The question is which of 14 crystals that contain fluorine reaches a density of 9.09 g/cm³, to within 0.20 g/cm³. Each candidate is calculated separately with r2SCAN+rVV10, using VASP 6.6.1. We already know the mean atomic mass of each candidate. These values are listed here.

| candidate | mean atomic mass (u) |
|---|---|
| Cu2ClF (P4/mmm) | 45.4 |
| LaOF (half-Heusler) | 58.0 |
| K2NaRhF6 (Fm-3m) | 31.8 |
| NaF (rock salt) | 21.0 |
| TlF (Pbcm) | 111.7 |
| MgF2 (fluorite) | 20.8 |
| Pb2OF2 (C2/m) | 93.7 |
| SrF2 (fluorite) | 41.9 |
| NaF (zinc blende) | 21.0 |
| GeF2 (P2_12_12_1) | 36.9 |
| Sn2OF2 (C2/m) | 58.3 |
| KF (rock salt) | 29.0 |
| LaOF (R-3m) | 58.0 |
| MnSb2F12 (P-1) | 35.1 |

Among crystals that contain fluorine, a higher mean atomic mass mostly goes with a higher density, as earlier results show. We use this to choose among the candidates.

Candidate 1 is LaOF (R-3m), with a calculated density of 6.11 g/cm³. Too low. Following the rule of thumb, we pick Pb2OF2, with a higher mean atomic mass of 93.7 u. The result is 7.99 g/cm³. This is too low, so the next candidate should have a higher mean atomic mass. We take TlF, whose mean atomic mass is 111.7 u. It gives 9.10 g/cm³. This matches the target of 9.09 g/cm³ within the tolerance, so this crystal is the one we are looking for.